To find a crystal with an effective electron mass of 0.55 mₑ, within 0.03 mₑ, among 13 crystals that contain scandium, we calculate the effective electron mass of the candidates one by one, with PBE in VASP.

Before choosing, we list the band gap of each candidate, which earlier calculations have already provided.

```
candidate    structure  band gap (eV)
Y2ScAl3N6         Pmmm           0.82
YScAl4N6            Pm           1.46
ScInSe3           R-3c           0.52
LaSc3Co4Te4      P-43m           0.78
YSc3Al2N6           Cm           0.61
Sc2Al3GaN6        P4mm           0.74
ScIn3O6          P-3m1           1.10
Sc2AlBiO6          R32           1.70
YSc2Al3N6         P2/m           0.78
ScAl2Ga2N5         P-1           2.14
Sc2TaNbO8           P1           2.63
LuScO3            R-3c           3.45
Sc8GaInN10         P-1           0.59
```

For crystals that contain scandium, earlier results suggest that where the band gap is larger, the effective electron mass is mostly larger as well. That points us toward the next candidate.

Our first choice is Sc2AlBiO6. The result is 0.92 mₑ. The result exceeds the target. Next comes Y2ScAl3N6, with a smaller band gap of 0.82 eV, and it gives 0.13 mₑ. Treating the last two results as lying on a straight line, we expect the target near a band gap of 1.29 eV. We take YScAl4N6, whose band gap of 1.46 eV is closest, and get 0.53 mₑ. With this crystal the target of 0.55 mₑ is met, and the search ends after three runs.